Calculations with LDA in GPAW search 11 crystals of space group Pmm2 that contain carbon for a density of 11.00 g/cm³, within 0.30 g/cm³. One candidate is calculated at a time. The mean atomic mass of each candidate is already known. It is listed below.

| candidate | mean atomic mass (u) |
|---|---|
| TaNbCN | 74.97 |
| Si3GeC4 | 25.62 |
| TaWCN | 97.70 |
| SiSnPbC | 91.50 |
| TaSiC2 | 58.26 |
| Si7C | 26.08 |
| GeSiC2 | 31.18 |
| WMoSiC | 79.97 |
| TiTaCN | 63.71 |
| TaMoCN | 75.73 |
| Ta2NbVC4 | 69.22 |

In crystals of space group Pmm2 that contain carbon, the mean atomic mass and the density mostly rise together, as earlier results show. Those with a higher mean atomic mass thus tend to have a higher density. This guided the search.

The search starts with TaSiC2. The result is 8.64 g/cm³. The result is too low. The next crystal, TaNbCN, has a higher mean atomic mass of 74.97 u. It yields 11.65 g/cm³. By a linear estimate, the target lies at a mean atomic mass of about 71.36 u. The nearest candidate left is Ta2NbVC4 (69.22 u). It gives 11.18 g/cm³. The crystal meets the condition. The search took three runs.